## Determination of the share of Si replaced by Ge yielding a specified mean nearest-neighbour distance for MoSi2 (P6_222)

Calculations with vdW-DF3-opt1 in Quantum ESPRESSO were used to find the share of Si replaced by Ge at which MoSi2 (P6_222) attains a mean nearest-neighbour distance of 2.5670 Å, within 0.0040 Å. Calculations can be performed only at the following settings: 0, 33.3, 50, 83.3 and 100 %.

Initially, a value of 2.5774 Å was obtained at 33.3 %. As the value was too high and the direction of change was not yet known, a second run was made at 83.3 %. It gave 2.6148 Å.

The change moved away from the target. A run at 0 %, on the opposite side, gave 2.5663 Å. The value agrees with the target of 2.5670 Å within the tolerance, and the search was therefore stopped after three runs.